Goal: among 11 crystals of space group Cmmm, find one whose maximum zone-centre phonon frequency without LO shift is 369.4 cm⁻¹, allowing 20.0 cm⁻¹ either way. We run MACE-MPA-0 in MACE for one candidate at a time.

From previous calculations, we already know the mean nearest-neighbour distance of every candidate. They are listed below.

| candidate | mean nearest-neighbour distance (Å) |
|---|---|
| VW3Si8 | 2.58 |
| MnFeNiPt | 2.57 |
| ZrSiO4 | 1.86 |
| Co2WMo | 2.63 |
| FeCo2Sn3 | 2.63 |
| TaW3Si8 | 2.62 |
| TaSeO | 2.24 |
| NbW3Si8 | 2.62 |
| Ba3Ni | 3.11 |
| Fe2Co3Pt | 2.47 |
| LuNbO4 | 2.04 |

The choice is guided by a trend seen in earlier results for crystals of space group Cmmm: the ones with a larger mean nearest-neighbour distance mostly have a lower maximum zone-centre phonon frequency without LO shift.

We start with FeCo2Sn3, which gives 232.6 cm⁻¹. Too low, so the next candidate should have a smaller mean nearest-neighbour distance. We take Fe2Co3Pt (2.47 Å) and get 242.8 cm⁻¹. That is too low, so we pick a crystal with a smaller mean nearest-neighbour distance next: LuNbO4, whose mean nearest-neighbour distance is 2.04 Å. It gives 755.2 cm⁻¹. From the last two results, a straight line suggests a mean nearest-neighbour distance of about 2.36 Å. Among the remaining crystals, TaSeO with 2.24 Å is closest. It gives 543.2 cm⁻¹. We stopped here without a match. Going by the results so far and the rule we searched with, the crystal we want should have a mean nearest-neighbour distance between 2.24 Å and 2.47 Å, but none of the untried candidates falls in that range. The closest we got was Fe2Co3Pt, at 242.8 cm⁻¹.